At which strain along [100] under uniaxial stress does the mean nearest-neighbour distance of Na2TeO3 (Pma2) come to 2.0763 Å, within 0.0009 Å? This question is answered here with PET-OMAD-S calculations in UPET 0.3.1. Only the settings -0.75, 0, +0.75 and +1.5 % were available for the runs.

The search begins at +0.75 %, where the result is 2.0828 Å. Physics gives a clear hint here: stretching a crystal usually moves its atoms apart. With the value too high, the next setting to try was -0.75 %, and it produced 2.0709 Å.

A linear estimate from the last two runs puts the target near -0.07 %, so I chose the nearest available setting, 0 %, where the result is 2.0769 Å. This meets the target of 2.0763 Å within the tolerance, which brought the search to an end.

For reference, every run from this search is collected in the following table, in the order they were made.

| strain (%) | mean nearest-neighbour distance (Å) |
|---|---|
| 0.75 | 2.0828 |
| -0.75 | 2.0709 |
| 0 | 2.0769 |